## Searching among crystals of space group P6_3/mmc for a chosen mean nearest-neighbour distance

Among 14 crystals of space group P6_3/mmc, I looked for one with a mean nearest-neighbour distance of 2.5675 Å within 0.0300 Å, calculating the mean nearest-neighbour distance with LAK in VASP for one candidate at a time. The candidates and their known mean atomic masses are shown in the table below.

```
candidate  mean atomic mass (u)
ScN                          29
Ta2PC                       101
Cu3Ir                        96
C                            12
PdSb                        114
Ti3GeC2                      40
TiAlMo2C2                    48
CsCdBr3                      97
Cu                           64
Hf2InC                      121
PtSb                        158
V2PC                         36
KBeSb                        57
V2InC                        57
```

Among crystals of space group P6_3/mmc, a higher mean atomic mass has in earlier calculations mostly gone together with a larger mean nearest-neighbour distance, and I relied on this to choose the next candidate.

My first calculation was for ScN, giving 2.1673 Å.

With the result too low, I selected Cu, which has a higher mean atomic mass of 64 u. It yielded 2.5840 Å.

This agrees with 2.5675 Å within the tolerance, so no further candidates needed to be examined.